This search targets a density of 9.447 g/cm³, within 0.004 g/cm³, for Ti3Nb2Ru5 (P2/m). The variable is the strain along [100] under uniaxial stress, and PBEsol calculations in VASP 6.6.1 supply each value. Only the settings -0.8, 0, +0.8 and +1.6 % enter the calculations, so the answer must come from among them.

The first run, at 0 %, gives 9.474 g/cm³.

The search now has a value that is too high. Because stretching a crystal usually lowers its density, it turns to +0.8 %, and this run produces 9.446 g/cm³.

This meets the target of 9.447 g/cm³ within the tolerance, so no further runs are needed.